For GeO2 (rutile), the biaxial strain in the (001) plane was varied to bring the density to 5.73 g/cm³, within 0.01 g/cm³. Each run was an RPBE calculation in SIESTA. Because runs were possible at -3, -2, -1 and 0 % only, the search was restricted to this set of settings.

The first setting tried was 0 %, and the result was 5.65 g/cm³. At this point the value was too low. From physics, stretching a crystal usually lowers its density. Following this, -2 % was run next and gave 5.81 g/cm³. A linear estimate based on the last two runs gave about -1.0 %. The run at the nearest available setting, -1 %, gave 5.73 g/cm³. As this was close enough to 5.73 g/cm³, the search was finished.